A search among crystals of space group I-42m for a prescribed band gap

For 12 crystals of space group I-42m, the band gap is computed candidate by candidate with LAK in VASP 6.6.1 until one reaches 4.371 eV within 0.200 eV. Structural relaxation was performed with PBEsol before the property calculations.

The candidates and their known mean atomic mass:

| candidate | mean atomic mass (u) |
|---|---|
| Al4Bi2SbP | 84.8 |
| Cs3TaO8 | 59.0 |
| LaAl2BiO6 | 49.8 |
| Cu2HgSnSe4 | 95.3 |
| NaAg2PS4 | 49.7 |
| BaRu2PbO6 | 64.3 |
| LaYAl2O6 | 37.8 |
| NaLaHf2O6 | 61.5 |
| ZnCu2GeSe4 | 72.6 |
| ZrHf3O8 | 62.9 |
| MnIn2SnTe4 | 114.2 |
| CaLi2PbO4 | 40.6 |

Previous results for crystals of space group I-42m establish a tendency for the band gap to be smaller where the mean atomic mass is higher. The search makes use of this.

Initial candidate: Al4Bi2SbP, with 1.026 eV.

The result is too low. Next is a crystal with a lower mean atomic mass: NaAg2PS4, with 49.7 u. It gives 2.352 eV.

The value falls short of the target. LaYAl2O6, whose mean atomic mass is lower at 37.8 u, is calculated next. It gives 4.344 eV.

This is the crystal that was sought, and the search ends.